Searching crystals that contain silver for a target elastic constant C13

This memo tracks a search through 12 crystals that contain silver for an elastic constant C13 of 95.6 GPa, within 3.0 GPa. Each candidate is run separately with PET-MAD-S 1.6 in UPET.

Here is the formation energy of each candidate, taken from earlier calculations:

| candidate | structure | formation energy (eV/atom) |
|---|---|---|
| CuAgRhIr | P3m1 | 0.14 |
| NaAgICl | P4/mmm | −1.17 |
| K2AgI3 | P-3m1 | −1.33 |
| NaAgSe | P4/nmm | −0.75 |
| GaAgTeSe | P3m1 | −0.36 |
| AlGaAg2Te4 | I-4 | −0.40 |
| NaAgBrCl | R3m | −1.30 |
| SrCuAgSi | R3m | −0.23 |
| Al5AgWMo | P4/mmm | −0.07 |
| Sc2AgSiN4 | P-6m2 | −0.90 |
| BeAg2PbS4 | I-42m | −0.44 |
| Rb2AgSbI6 | P4/mmm | −1.02 |

Among crystals that contain silver, those with a higher formation energy mostly have a higher elastic constant C13 as well, judging by earlier results. That shapes which candidate we try.

For the first candidate, NaAgSe, the elastic constant C13 is 27.1 GPa. Since the value is too low, we try Al5AgWMo, which has a higher formation energy of −0.07 eV/atom. Result: 75.7 GPa. That is too low, so we move to a crystal with a higher formation energy: CuAgRhIr, at 0.14 eV/atom. It gives 94.1 GPa. This is the crystal we were looking for, so the search stops after three runs.